Question: which of 10 crystals that contain oxygen has an elastic constant C12 of 115 GPa, within 5 GPa? The elastic constant C12 is calculated with MACE-MPA-0 in MACE 0.3.16, one candidate at a time. Known volumes per atom of the candidates, from earlier calculations:

```
candidate    structure  volume per atom (Å³)
Ba2SrNb3O9       P-3m1                  14.1
Zn6CdO7            R3m                  13.0
Sc2SnPbO6          R-3                  14.6
TiSiO4         P-42_1m                   9.2
TaCuO3            R-3c                  11.4
Y2ScAlO6         P-6m2                  13.0
SiGe6O8          F-43m                  16.0
Rb2KCr2AgO8      P-3m1                  18.3
ScGaO3             R32                  11.0
SrTiAl2O6       P4/mmm                  10.1
```

Guide: among crystals that contain oxygen, earlier results link a larger volume per atom with a lower elastic constant C12 in most cases. The search starts with TiSiO4, which gives 177 GPa. To lower the result, the next crystal has a larger volume per atom: Y2ScAlO6, 13.0 Å³, giving 113 GPa. This is the crystal sought, and the search stops here after two runs.